Calculations at the PET-OMat-S level in UPET were used to locate the share of Ge replaced by Si at which TiVGe2 (Pmm2) attains a mean nearest-neighbour distance of 2.577 Å, to within 0.003 Å. Runs can be carried out only at 0, 25, 50, 75 and 100 %, with no intermediate settings.

A first calculation at 75 % gives a value of 2.590 Å. As the value exceeds the target and one run alone gives no indication of direction, we tried 50 % next and obtained 2.596 Å. The direction proved wrong, so we continued at 100 %, on the opposite side, where the result is 2.579 Å. The result lies close enough to 2.577 Å to fall within the tolerance, and no further runs are needed.

All runs described above are summarised below, listed in the sequence in which they were performed.

| share replaced (%) | mean nearest-neighbour distance (Å) |
|---|---|
| 75 | 2.590 |
| 50 | 2.596 |
| 100 | 2.579 |